Among 16 crystals of space group C2, we look for one with a formation energy of −1.76 eV/atom within 0.10 eV/atom, calculating the formation energy with PBE in VASP for one candidate at a time.

The table below lists the known mean atomic mass of every candidate.

```
candidate     mean atomic mass (u)
V2FeAuO7                     42.43
Si2Se3S                      54.19
AlInHgSe2S2                  80.64
Li2PdO2                      30.46
MgZn3Ge4O12                  35.15
GaHgTeSe                    119.22
ScAlGa2In4N8                 48.92
TaNbCN                       74.97
Al3GaIn2Sb6                  92.57
Lu2Y2S3O3                    67.19
GaIn10Ge                    107.55
KCrP2S7                      34.31
Li4IrRuO6                    34.75
ZrHf3Ta2N6                   89.39
Si4Ge6SnPb                   72.84
Sc6TaNbO14                   34.89
```

Earlier results for crystals of space group C2 show that those with a higher mean atomic mass mostly have a higher formation energy. This guides the choice of candidates.

Our first calculation, for TaNbCN, gives a formation energy of −0.73 eV/atom.

Since the result is too high, the next candidate has a lower mean atomic mass. We choose V2FeAuO7 (42.43 u) and obtain −1.70 eV/atom.

This crystal meets the target of −1.76 eV/atom, and the search stops.